Tuning the volume per atom of NbSnTe4 (P3m1) by varying the biaxial strain in the (0001) plane

The task is to find the biaxial strain in the (0001) plane at which NbSnTe4 (P3m1) has a volume per atom of 31.53 Å³, within 0.04 Å³. The calculations are carried out with rVV10 in the unnamed plane-wave code. Calculations are possible at -0.75, 0, +0.75 and +1.5 %, but not at any setting in between.

We start at 0 %, which gives 31.22 Å³. The current value is too low, and stretching a crystal usually gives it more volume. This points towards +0.75 %, where the result is 31.45 Å³. We are getting closer but have not yet reached the target. A run further on, at +1.5 %, gives 31.65 Å³. Although 31.53 Å³ falls between the results for +0.75 % and +1.5 %, neither is close enough, and there is no setting between them to try. We therefore report +0.75 %, at 31.45 Å³, as the closest. Interpolating linearly between the two suggests the target would be reached at about +1.05 %.